The task was to find the share of P replaced by As that brought the lattice parameter c of LaZn2PC (P4mm) to 5.896 Å, within 0.001 Å. Each run was a PBE calculation done in Quantum ESPRESSO. We could only run calculations at 0, 25, 50, 75 and 100 %, so we limited the search to these settings.

We started at 75 % and got 5.898 Å. The result was too high. With only one point we could not know which way to go, so a second run at 25 % followed. It gave 5.881 Å.

With the target between the results at 25 % and 75 %, we chose 50 % as the next setting. It gave 5.893 Å. Neither 50 % nor 75 % gave a result within the tolerance, although the target of 5.896 Å fell between them, and no setting lay between these two. The best we could do was 75 %, at 5.898 Å. Drawing a straight line between the two results, we estimated that the target would be reached at about 65 %.